At which strain along [010] under uniaxial stress does the volume per atom of Sc7AlN8 (C2/m) come to 10.921 Å³, within 0.005 Å³? Calculations with PBEsol, performed in the unnamed plane-wave code, are used to answer this. Calculations are available only at the following settings: 0, +0.5, +1 and +1.5 %.

A first calculation at +1 % yields 10.885 Å³.

The value so far is too low. Since stretching a crystal usually gives it more volume, the next run uses +1.5 %, which gives 10.918 Å³. This is within the tolerance of the target, and the search ends.